We search 8 crystals that contain tungsten for a volume per atom of 15.3 Å³, within 0.2 Å³, and calculate the volume per atom for one candidate at a time with PBEsol in VASP. The following table gives the mean atomic mass for each candidate, which is known before the search.

```
candidate,structure,mean atomic mass (u)
MnW,R-3m,119.4
NbWO5,I4mm,51.0
AlWB3,Cm,48.7
WSi,CsCl type,106.0
CoRuWMo,Pmmm,109.9
HfNbWC3,P3m1,81.9
Li8WO6,R-3,22.4
NbW7,P2/m,172.5
```

Earlier results show a trend for crystals that contain tungsten. When their mean atomic mass is higher, their volume per atom is mostly larger as well, so I let this guide the choice. We start with Li8WO6, whose volume per atom comes out at 8.5 Å³. With the result below the target, we turn to a higher mean atomic mass. The candidate MnW has a mean atomic mass of 119.4 u and gives 13.6 Å³. The value falls short of the target. We therefore try NbW7, which has a higher mean atomic mass of 172.5 u, and obtain 15.9 Å³. The search toward the target of 15.3 Å³ ends without a match. Based on the results and the rule I follow, the mean atomic mass should lie between 119.4 u and 172.5 u, but none of the candidates I have not yet tried falls there. The closest value belongs to NbW7: 15.9 Å³.